We looked for the pressure that brings the mean nearest-neighbour distance of ReMoS4 (P-3m1) to 2.3895 Å, with a tolerance of 0.0008 Å, using PBE+D3(BJ) in VASP. The runs were limited to 0, 2, 4 and 6 GPa, so no other settings were available to us.

We started at 0 GPa and got 2.3956 Å. So far the value is too high. We know that pressure usually brings the atoms closer together, so the next step was 4 GPa, which gave 2.3850 Å. The linear estimate from the last two runs is about 2.3 GPa. We used 2 GPa, the nearest available setting, which gives 2.3900 Å. That is within the tolerance, so the search stops here.